Which pressure gives HfSnSO2 (P4/mmm) the wanted density

This search finds the pressure that gives HfSnSO2 (P4/mmm) a density of 7.33 g/cm³, within 0.02 g/cm³. Each run is a PBEsol calculation in VASP. Calculations are available only at 0, 2, 4 and 6 GPa.

The first run, at 0 GPa, gives 7.12 g/cm³.

It is known that pressure raises the density. The value so far is too low, so the search continues with 4 GPa, which yields 7.34 g/cm³.

That result meets the target of 7.33 g/cm³ within the tolerance. The search stops after two runs.